### Finding the strain along [001] under uniaxial stress that gives RbNbO3 (Amm2) a chosen transverse strain

Calculations with rev-vdW-DF2, run in CP2K, can tell us at which strain along [001] under uniaxial stress the transverse strain of RbNbO3 (Amm2) comes to -0.05 %, within a tolerance of 0.01 %. Only the following settings can be computed: -2.4, -1.2, +1.2 and +2.4 %.

A first calculation at -1.2 % yields 0.09 %.

It is known that a crystal that is stretched in one direction usually shrinks across it. Because the result obtained so far is too high, the next run uses +1.2 %, and it yields -0.06 %.

The target of -0.05 % has now been reached closely enough, and the search finishes after two runs.

The runs also allow an interpolated estimate: exactly -0.05 % at about +1.04 %.